The aim is to identify, among 13 crystals that contain arsenic, a crystal whose volume per atom is 28.523 Å³ to within 0.600 Å³. Candidates are calculated one after another with PET-OMat-S using UPET.

The following table gives the known mean atomic mass for all candidates.

| candidate | structure | mean atomic mass (u) |
|---|---|---|
| In6AsN5 | P31m | 69.49 |
| Ge2As2Te3S2 | Cm | 82.45 |
| NaFeAs | P4/nmm | 51.25 |
| Mg3AsP | Pmm2 | 35.76 |
| Ga2InSbAs2 | Cm | 87.64 |
| Mg2Si2AsP3 | C2 | 34.08 |
| In2SbAs | P1 | 106.58 |
| Ni2AsI | P-6m2 | 79.80 |
| GaInAsP | P3m1 | 72.61 |
| Al3GaSbAs3 | Ima2 | 62.15 |
| AlFeBiAsO6 | R3 | 46.27 |
| Y3ZnTlAs4 | P-43m | 92.91 |
| RbCa4AsO3 | P-6m2 | 40.97 |

Among crystals that contain arsenic, a higher mean atomic mass has mostly gone with a larger volume per atom in earlier results, and the search uses this as a guide.

Mg2Si2AsP3 is taken first. Its volume per atom comes out as 21.870 Å³.

Too low, so the search moves to a higher mean atomic mass. Al3GaSbAs3, with 62.15 u, gives 25.207 Å³.

The straight line through the two most recent results reaches the target at a mean atomic mass of about 90.04 u. Ga2InSbAs2, whose mean atomic mass of 87.64 u is nearest, yields 27.677 Å³.

A straight line through the last two results puts the target at a mean atomic mass of about 96.37 u. Of the remaining candidates, Y3ZnTlAs4 comes nearest (92.91 u) and gives 32.988 Å³.

After four runs, the search is complete and has not found the wanted crystal. The interval from 87.64 u to 92.91 u is where its mean atomic mass is expected to lie, judging by the results so far and the search rule, yet no remaining candidate falls inside it. The value closest to the aim of 28.523 Å³ was 27.677 Å³, obtained for Ga2InSbAs2.